# Finding the biaxial strain in the (0001) plane that gives K4TaInCl12 (R-3m) the wanted volume per atom

So here's the problem: for K4TaInCl12 (R-3m), what biaxial strain in the (0001) plane gives a volume per atom of 26.831 Å³, to within 0.100 Å³? We'll work it out with PBEsol calculations in GPAW. The set of possible runs is limited to -3, -1.5, 0, +1.5 and +3 %.

So first we try +3 %. That gives 29.152 Å³.
The current value is too high. It is known that stretching a crystal usually gives it more volume. Following that, the next setting is 0 %, with a result of 28.006 Å³.
A straight line through the last two results hits the target at roughly -3.1 %. The nearest setting to that is -3 %, which gives 26.893 Å³.
So the result falls within the tolerance, and the search is finished after three runs.